We search 10 crystals of space group I4/mmm that contain chlorine for one with a band gap of 5.890 eV, within 0.200 eV. Each candidate is calculated in turn with HSE06@PBE in GPAW. The structures used here come from an earlier relaxation with PBEsol. Below, each candidate is shown with its mean atomic mass, which is known beforehand.

```
candidate       mean atomic mass (u)
Cs4Li2GaInCl12                    58
Mg3H2Cl4                          24
Cs2SnI4Cl2                       107
Na3Cl2F                           26
Cs2Pb2Br5Cl                      112
Cs2NaLaBr2Cl4                     73
Cs4NaLiSb2Cl12                    62
CsAuCl3                           87
K3BrCl2                           45
Na3BrCl2                          37
```

For crystals of space group I4/mmm that contain chlorine, earlier results suggest that as the mean atomic mass rises, the band gap tends to fall. That helps in choosing which candidate to try. We start with Cs4NaLiSb2Cl12, which gives 1.704 eV. This is too low, so we go to a crystal with a lower mean atomic mass: Na3Cl2F, whose mean atomic mass is 26 u. It gives 6.361 eV. This is too high, so we go to a crystal with a higher mean atomic mass: Na3BrCl2, whose mean atomic mass is 37 u. It gives 5.891 eV. This crystal meets the target of 5.890 eV, so the search stops after three runs.